Objective: a change in volume per atom of -2.52 % ± 0.09 % for C (diamond), reached by adjusting the pressure. Method: PBEsol, run in Quantum ESPRESSO. No settings other than 3, 6, 9 and 12 GPa can be run.

A first run at 3 GPa gives a value of -0.66 %. With 6 GPa, the next run gives -1.29 %. This follows from the first run, which used the outermost setting and returned a value that was too high, so only one side of the range was left to search.

Fitting a straight line to the last two results puts the target near 11.9 GPa. A run at 12 GPa, the nearest available setting, yields -2.52 %. That meets the target of -2.52 % within the set tolerance, so no further runs are needed.